The share of Se replaced by Te giving ZnSe (zinc blende) a mean nearest-neighbour distance of 2.501 Å (within 0.008 Å) is sought. Each run uses PBE in Quantum ESPRESSO. Runs are available only at 0, 25, 50, 75 and 100 %.

The first calculation, at 25 %, gives 2.518 Å. Above target, direction unknown from one point. Second run at 75 % gives 2.580 Å.

Estimate by straight line: 11 %. Next run at 0 %: 2.480 Å. Neither 0 % nor 25 % gives a value within tolerance, although the target of 2.501 Å lies between the two results and no setting exists between them. 25 % is nearer, at 2.518 Å. Interpolated setting for the target: about 14 %.